Calculations with r2SCAN+D3(BJ) in the unnamed code are used to find the biaxial strain in the (0001) plane at which the volume per atom of CaMg14Nb (P-6m2) comes to 22.98 Å³, allowing a deviation of 0.06 Å³. Only the settings -1.6, -0.8, 0, +0.8 and +1.6 % are accessible to calculation.

Starting at -1.6 %, one obtains 21.77 Å³. The value obtained so far is too low. Since stretching a crystal usually gives it more volume, the next run is made at 0 %, which gives 22.36 Å³. On a linear estimate from the preceding two runs, the target should be met near +1.68 %. The next run is at +1.6 %, the nearest setting available, and gives 22.95 Å³. The result is thus close enough to the target, and the search is complete after three runs.